We seek the biaxial strain in the (10-10) plane for which the calculated in-plane stress of MgCdSeS (P3m1) equals 0.71 GPa within 0.20 GPa. All runs use PET-OMAD-S in UPET 0.3.1. Calculations are available only at the following settings: -2.4, -1.2, +1.2 and +2.4 %.

Starting at +2.4 %, the calculation gives 1.68 GPa. The current value is too high, and more stretching needs more tensile stress. Accordingly, +1.2 % is chosen next. It gives 0.82 GPa. The target is reached within the tolerance after two runs, and the search ends here.